The volume per atom of Si5C7 (Cm) depends on the share of Si replaced by Ge. Runs with PET-MAD-S 1.6 in UPET are used to find where it comes to 10.605 Å³, within 0.090 Å³. Runs can only be done at 0, 40, 60, 80 and 100 %. Nothing in between is available.

A first run at 60 % gives a value of 11.678 Å³. This is too high, and a single run does not show which way to go. A second run at 80 % gives 12.059 Å³.

The linear estimate from the last two runs puts the target near 4 %. We run at 0 %, the closest setting, and obtain 10.577 Å³. This lies within the tolerance, and the search ends.